Tuning the volume per atom of YAl2InN4 (Pmmm) by pressure

At which pressure does YAl2InN4 (Pmmm) have a volume per atom of 10.91 Å³, to within 0.02 Å³? We address this with PBEsol calculations in VASP. Runs were possible only at the settings 0, 2.5, 5 and 7.5 GPa.

Run one is at 0 GPa, with a result of 11.29 Å³. The result so far is too high. It is known that pressure lowers the volume per atom. The next run therefore uses 2.5 GPa. It gives 11.15 Å³. A straight line through the last two runs reaches the target at about 6.8 GPa. The nearest available setting is 7.5 GPa. It gives 10.90 Å³. This is close enough to the target value of 10.91 Å³. The search therefore ends.

For reference, every run from this screening is given below. The rows follow the order of execution.

\begin{tabular}{lr}
\hline
pressure (GPa) & volume per atom (Å³) \\
\hline
0 & 11.29 \\
2.5 & 11.15 \\
7.5 & 10.90 \\
\hline
\end{tabular}